# Target density of Ba3ZrTi2O9 (Cmm2): search over pressure

The pressure at which the density of Ba3ZrTi2O9 (Cmm2) comes to 6.182 g/cm³, within 0.020 g/cm³, is sought. Calculations were performed with PBEsol in VASP. No settings other than 0, 2.5, 5, 7.5 and 10 GPa were considered in the calculations.

The value obtained in the first run, at 0 GPa, is 6.091 g/cm³. The next run used 2.5 GPa, which gave 6.195 g/cm³. This setting was chosen on the side indicated by physics, since pressure raises the density and the preceding value was too low. The target 6.182 g/cm³ is thereby reached within the tolerance, and no further runs were made.